We want the density of states near the Fermi level of CdSnSeS (Pm) to be 0.040 states/eV per atom, within 0.005 states/eV per atom. The question is which biaxial strain in the (001) plane gives this. Calculations with rev-vdW-DF2 in VASP answer it. The allowed settings are -3, -1.5, 0, +1.5 and +3 %. We cannot run a calculation at any other setting.

The first setting is 0 %. The value there is 0.087 states/eV per atom. Too high. With one point we cannot tell which way to move. So we try -1.5 %. The result is 0.116 states/eV per atom. Draw a straight line through the last two results. It meets the target near +2.4 %. We run at +3 %, the closest setting. The result is 0.039 states/eV per atom. The result lies within the tolerance. We are done after three runs.